The goal is to find the strain along [111] under uniaxial stress at which the mean nearest-neighbour distance of TiN (rock salt) comes to 2.0923 Å, give or take 0.0004 Å. The tool for this is LDA, run in SIESTA. Runs were possible at a fixed set of values, namely -0.8, 0, +0.8 and +1.6 %.

At +0.8 %, the first calculation yields 2.0952 Å.

The result is too high. Basic physics says that stretching a crystal usually moves its atoms apart. This makes 0 % the sensible next setting. It returns 2.0923 Å. That counts as a match for 2.0923 Å. The search stops after two runs.